This study addressed the biaxial strain in the (100) plane required for a volume per atom of 25.72 Å³ in Sc2GeTe3Se (Imm2), within 0.05 Å³. The volume per atom was calculated with PBEsol using Quantum ESPRESSO 7.5. Only the settings -2.25, -1.5, -0.75 and 0 % were available for the calculations.

At 0 %, the initial run resulted in 26.81 Å³. The next step followed from the fact that stretching a crystal usually gives it more volume. Given that the value so far was too high, −0.75 % was evaluated and produced 26.44 Å³.

A linear estimate based on the last two runs gave about −2.21 %, and the next calculation was made at the nearest setting, −2.25 %. It gave 25.72 Å³. The result was accordingly accepted as matching the target of 25.72 Å³, and the search was stopped.